# Finding the share of Se replaced by Te that gives SnSeS (single layer) a chosen film height

We want to know at which share of Se replaced by Te the film height of SnSeS (single layer) reaches 3.33 Å, within 0.01 Å. We answer this with SevenNet-l3i5 calculations in SevenNet. Runs are available at 0, 33.3, 66.7 and 100 % and at no other settings.

We begin at 66.7 % and obtain 3.35 Å. That is above the target. To learn which way to go we need a second point, and at 0 % the result is 3.07 Å. We next run at 33.3 %, which lies between 0 % and 66.7 %, since the target falls between their results. The outcome is 3.33 Å. This is within the tolerance, so the search is complete.